# Band gap of BaSnO3 (cubic perovskite) as a function of strain along [110] under uniaxial stress

At which strain along [110] under uniaxial stress does the band gap of BaSnO3 (cubic perovskite) equal 0.661 eV, within 0.010 eV? PBE calculations in PySCF are used to answer this. The geometries were taken from earlier relaxations with PBEsol. Runs are available at -1.5, -0.75, 0, +0.75 and +1.5 % and at no intermediate or further settings.

The first calculation is done at -0.75 % and gives 0.697 eV. This is too high. Since one run does not show which direction to go, a second run is made at -1.5 %. It gives 0.732 eV.

A linear estimate based on the last two runs gives +0.02 %. This is rounded to the nearest available setting, 0 %, which gives 0.657 eV. This meets the target within the tolerance. The search stops here, with three runs made in total.

The table below lists all runs described above in the order in which they were carried out.

```
strain (%),band gap (eV)
-0.75,0.697
-1.5,0.732
0,0.657
```